Finding the strain along [010] under uniaxial stress that gives HfTi3O8 (C222) a chosen minimum direct gap

For HfTi3O8 (C222), the task is to find the strain along [010] under uniaxial stress at which the minimum direct gap equals 2.306 eV to within 0.009 eV. The runs below are LDA calculations done in VASP. The runs can only be made at the following settings: -1.2, 0, +1.2 and +2.4 %.

As a starting point, we take 0 %. The result is 2.242 eV. That is too low. To find out which way to move, a second run at −1.2 % is needed. It gives 2.179 eV. A linear estimate from the last two runs puts the target near +1.2 %. The nearest setting we can use is +1.2 %. It gives 2.305 eV. That is close enough to 2.306 eV, and no further runs are needed.